This search looks for the biaxial strain in the (11-20) plane that gives Ti2CO (R-3m) a volume per atom of 9.98 Å³. The tolerance is 0.03 Å³. Each run uses MACE-MPA-0 in MACE. The search is limited to -2, -1, 0, +1 and +2 %. Runs cannot be made at any other setting.

The first run is at 0 %. It gives 10.11 Å³. The value so far is too high. It is known that stretching a crystal usually gives it more volume. The next setting is therefore -1 %. It gives 9.98 Å³. The result meets the target of 9.98 Å³ within the tolerance. The search stops after two runs.